To find out at which pressure the volume per atom of SrCu2O3 (Cmmm) equals 12.783 Å³ within 0.030 Å³, a series of r2SCAN runs was made in the unnamed plane-wave code. The available runs cover 0, 1.5, 3 and 4.5 GPa, and nothing in between or beyond.

A first calculation at 0 GPa comes out at 13.191 Å³. The value so far is too high. Since pressure lowers the volume per atom, the next setting to try is 3 GPa, which gives 12.780 Å³. This is close enough to the target of 12.783 Å³, and the search ends after two runs. An interpolation between the runs puts the exact value of 12.783 Å³ at about 2.98 GPa.